I wanted to find the share of Ni replaced by Pd at which the volume per atom of In2Ni4CuAg (Pm) reaches 14.975 Å³, within 0.050 Å³, using PBEsol calculations in the unnamed plane-wave code. In this setup, runs are possible only at 0, 37.5, 62.5, 75 and 100 %.

Starting point: 37.5 %, result 14.329 Å³. The value is below the target. To find the direction, I tried 0 %, which gave 13.476 Å³. A straight line through the last two runs reaches the target at about 66 %. The nearest available setting is 62.5 %, which gave 14.864 Å³. I continued in the same direction to 100 %, since the previous step had not gone far enough. It gave 15.611 Å³. The target lies between the results at 62.5 % and 100 %, so I ran 75 % next. It gave 15.137 Å³. I found no setting that gives 14.975 Å³ within the tolerance. The settings 62.5 % and 75 % are adjacent, and their results lie on either side of the target without reaching it. Of the two, 62.5 % comes closest with 14.864 Å³. Interpolating linearly, the target would be reached at about 68 %.